### Tuning the volume per atom of Ba2TiSnO6 (Pmm2) by strain along [001] under uniaxial stress

The strain along [001] under uniaxial stress required for Ba2TiSnO6 (Pmm2) to have a volume per atom of 14.171 Å³, within a tolerance of 0.006 Å³, is found through a series of PET-OMat-S calculations in UPET 0.3.1. Calculations are available only at the settings 0, +0.5, +1 and +1.5 %.

A first calculation at 0 % yields 14.089 Å³.

The value obtained so far is too low. Since stretching a crystal usually gives it more volume, the next run uses +1 %, which gives 14.168 Å³. This is within the tolerance, and the search ends after two runs.